### Tuning the volume per atom of TiTaSi3Ge (C2) by pressure

The task is to locate the pressure at which TiTaSi3Ge (C2) reaches a volume per atom of 14.421 Å³, with a tolerance of 0.030 Å³. Calculations were done with PBE in CP2K. Runs are available only at 0, 1.5, 3, 4.5 and 6 GPa.

At 4.5 GPa, the starting point, the result is 14.528 Å³. Current result: too high. It is known that pressure lowers the volume per atom. That points to 6 GPa, which gives 14.400 Å³.

This lies within tolerance of the target of 14.421 Å³, and the search ends after two runs. An exact value of 14.421 Å³ would correspond to roughly 5.75 GPa, interpolated between runs.